This entry looks for the pressure at which H5C9SClO (P-1) has a density of 1.99 g/cm³, within 0.01 g/cm³. The runs use rVV10 in the unnamed plane-wave code. The choice of setting is limited to 0, 1, 2 and 3 GPa.

At 0 GPa, the first result is 1.75 g/cm³. So far the result is too low. Since pressure raises the density, the search moves to 2 GPa. The value there is 1.92 g/cm³. A straight line through the last two runs reaches the target at about 2.8 GPa. The nearest available setting is 3 GPa. It gives 1.98 g/cm³. This lies close enough to the target of 1.99 g/cm³. The search stops after three runs.

Runs, in the order performed:

| pressure (GPa) | density (g/cm³) |
|---|---|
| 0 | 1.75 |
| 2 | 1.92 |
| 3 | 1.98 |